In this exercise, the pressure is varied until the Poisson's ratio of KCl (rock salt) equals 0.3540 within 0.0060. The values are calculated with PET-OMAD-S using UPET. Calculations are available only at the following settings: 0, 2, 4 and 8 GPa.

At 0 GPa, the initial run gives 0.2683. The first run was placed at one end of the range of settings, and its result came out too low. Only settings on one side are left to try, so the search moves to 2 GPa, which gives 0.3215.

From a linear estimate based on the last two runs, the target should be reached at about 3.2 GPa. The run at 4 GPa, the nearest possible setting, gives 0.3517. The result therefore meets the target within the tolerance. In total, three runs were needed.